The question here is which biaxial strain in its plane brings the film height of Pt4SnSe10 (single layer) to 2.977 Å, within 0.006 Å. We answer it with PBEsol calculations in VASP 6.6.1. The choice is limited to the settings that can actually be calculated, namely 0, +1, +2 and +3 %.

At 0 %, the first calculation comes out at 3.018 Å.

The opening run sat at one end of the range of settings, and its value was too high. With only one direction left to explore, we move to +1 %, which produces 2.979 Å.

This meets the target of 2.977 Å within the tolerance, so no further runs are needed. In all, the search took two runs.